At which pressure does the density of Cu3AgO2 (R-3m) reach 6.8 g/cm³, within 0.1 g/cm³? I answer this with vdW-DF-cx calculations in SIESTA 5.4.2. You can choose among 0, 4, 8 and 16 GPa, since these are the settings at which runs can be done.

The first calculation is at 0 GPa. It gives 6.5 g/cm³. The current result is too low. I use the fact that pressure raises the density to choose the side, and run 8 GPa. The result is 7.0 g/cm³.

The linear estimate from the last two runs is about 4.8 GPa. I use 4 GPa, the nearest available setting, which gives 6.8 g/cm³. This meets the target of 6.8 g/cm³ within the tolerance, and the search stops.